Screening point defects in crystals that contain boron by defect formation energy

The target was a defect formation energy of 3.1 eV, within 0.1 eV, among 8 point defects in crystals that contain boron. Calculations used PBE in VASP, one candidate at a time.

Each candidate's outward shift of the neighbours, as obtained in earlier calculations, is given in the following table.

<table>
<tr><th>candidate</th><th>crystal structure</th><th>defect</th><th>mean outward shift of neighbours (Å)</th></tr>
<tr><td>AlB4PN4</td><td>R3m</td><td>N vacancy (site 1 of 4), cell of 39 atoms</td><td>0.08</td></tr>
<tr><td>Mn2Co21B6</td><td>Fm-3m</td><td>Co vacancy (12-fold site), cell of 28 atoms</td><td>−0.01</td></tr>
<tr><td>YCo3B2</td><td>P6/mmm</td><td>Co-on-B antisite, cell of 36 atoms</td><td>0.21</td></tr>
<tr><td>Ca3BN3</td><td>P4/mmm</td><td>N vacancy (5-fold site), cell of 27 atoms</td><td>0.06</td></tr>
<tr><td>NbBO4</td><td>I4_1/amd</td><td>O vacancy, cell of 35 atoms</td><td>0.24</td></tr>
<tr><td>ZrTaB2</td><td>R-3m</td><td>Zr-on-Ta antisite, cell of 28 atoms</td><td>0.06</td></tr>
<tr><td>InBSbAs</td><td>P3m1</td><td>As-on-Sb antisite, cell of 36 atoms</td><td>−0.13</td></tr>
<tr><td>GaBP2</td><td>R3m</td><td>B vacancy, +1.6% biaxial strain in the (0001) plane, cell of 27 atoms</td><td>0.03</td></tr>
</table>

Among point defects in crystals that contain boron, a larger outward shift of the neighbours had mostly gone with a higher defect formation energy in earlier results. The search used this as a guide, within point defects in crystals that contain boron only.

The first candidate was the As-on-Sb antisite in InBSbAs, with a calculated defect formation energy of 0.2 eV. Below target, so the search moved to a larger outward shift of the neighbours: the Zr-on-Ta antisite in ZrTaB2 (0.06 Å) gave 0.7 eV. Too low. A larger outward shift of the neighbours was sought, and the Co-on-B antisite in YCo3B2, at 0.21 Å, gave 2.2 eV. Since the value fell short of the target, the O vacancy in NbBO4 was chosen for its larger outward shift of the neighbours of 0.24 Å. Its result was 5.0 eV. The search ended without a match. Based on the results so far and the rule that guided the search, the wanted crystal was expected to have an outward shift of the neighbours between 0.21 Å and 0.24 Å, but no untried candidate fell in that range. The closest result was that of the Co-on-B antisite in YCo3B2, at 2.2 eV.